### Finding the share of Cd replaced by Mg that gives Cd (hcp) a set bulk modulus

Goal: a bulk modulus of 39.5 GPa ± 0.7 GPa for Cd (hcp), by varying the share of Cd replaced by Mg. Calculations: PBEsol, VASP 6.6.1. Runs can be made at 0, 16.7, 66.7, 83.3 and 100 % only.

First, at 0 %, the result is 59.2 GPa. With the extreme setting the value is too high, which leaves settings on one side only. 16.7 % comes next and gives 56.7 GPa. Going on in the same direction, the run at 66.7 % gives 45.9 GPa.

A straight line through the last two runs reaches the target near 96 %. The nearest available setting, 100 %, gives 37.9 GPa. The target lies between the results at 66.7 % and 100 %, so 83.3 % comes next and gives 41.6 GPa. Neither 83.3 % nor 100 %, adjacent settings whose results straddle 39.5 GPa, is within the tolerance. The nearer result is that of 100 %, 37.9 GPa, and interpolating between the two gives roughly 93 %.